The aim was to find the pressure at which the lattice parameter c of Sc6InN7 (R-3m) reached 54.1786 Å, within 0.0300 Å. This was answered with PBEsol calculations in VASP. Only the settings 0, 2, 4 and 6 GPa were available for the runs.

The search began at 4 GPa, which gave 54.0047 Å. So far the value had been too low. It is known that pressure usually shortens the lattice parameters. On that basis 2 GPa was chosen next, and it gave 54.1724 Å. The result fell within the tolerance, and no further runs were needed.